Target: a volume per atom of 12.93 Å³ for TiNiSi2 (P4/mmm), within 0.02 Å³, to be reached by adjusting the biaxial strain in the (001) plane. Runs use PET-OMat-S in UPET 0.3.1. Runs are possible only at -2, -1, 0, +1 and +2 %.

Starting at 0 %: 12.82 Å³. Current result too low, and stretching a crystal usually gives it more volume, so the search moves to +1 %. Result: 12.94 Å³. The search ends with this run, as the result lies within the tolerance.